I ask at which pressure the band gap of Sr2NbBiO6 (Pmm2) reaches 1.120 eV, within 0.060 eV, and answer this with PBEsol calculations in SIESTA 5.4.2. Only the settings 0, 4, 8 and 12 GPa could be computed, so the answer has to be chosen from among them.

I start at 0 GPa and obtain 1.317 eV. My first result, obtained at one limit of the settings, exceeded the target. With only one direction left to explore, I ran 8 GPa next and obtained 0.745 eV. Drawing a straight line through the two most recent results, I place the target at about 2.8 GPa. The calculation at 4 GPa, the closest setting available, yields 1.086 eV. This matches the target of 1.120 eV within the tolerance, so I stopped the search after three runs.